# Finding the strain along [100] under uniaxial stress that gives Sr2MgMoO6 (I4/m) the wanted transverse strain

For Sr2MgMoO6 (I4/m), I look for the strain along [100] under uniaxial stress that brings the transverse strain to 0.503 %, with a tolerance of 0.060 %. Each run is a PBEsol calculation in the unnamed code. For this question, I am limited to -2.4, -1.2, +1.2 and +2.4 %.

The first run, at +1.2 %, gives -0.282 %.

My result is too low at this point. Since a crystal that is stretched in one direction usually shrinks across it, the next setting should be -1.2 %. It gives 0.299 %.

If I draw a straight line through the last two results, it meets the target near -2.0 %. I run the closest available setting, -2.4 %, and obtain 0.613 %.

I have to stop here without a setting that works. The target, 0.503 %, falls between the results for -2.4 % and -1.2 %, and these are adjacent settings. The nearer result belongs to -2.4 % (0.613 %). Linear interpolation gives about -2.0 % for the target.